### Finding the share of Li replaced by Na that gives LiTaO3 (R-3c) a desired lattice parameter a

Calculations with r2SCAN in VASP are used to determine the share of Li replaced by Na at which LiTaO3 (R-3c) reaches a lattice parameter a of 5.47 Å, allowing a deviation of 0.01 Å. Calculations are available only at 0, 25, 50, 75 and 100 %, so the answer can be given only in terms of these settings.

The first setting tried is 100 %, which gives 5.49 Å.

With the first run at one end of the range producing a value that was too high, only settings lying on one side were left to examine. Of these, 75 % came next, and the result was 5.43 Å.

The search ends without a setting that meets the tolerance. The target of 5.47 Å lies between the results at the neighbouring settings 75 % and 100 %, yet neither comes close enough, the nearer being 100 % with 5.49 Å. A straight line between the two results would reach the target at about 92 %.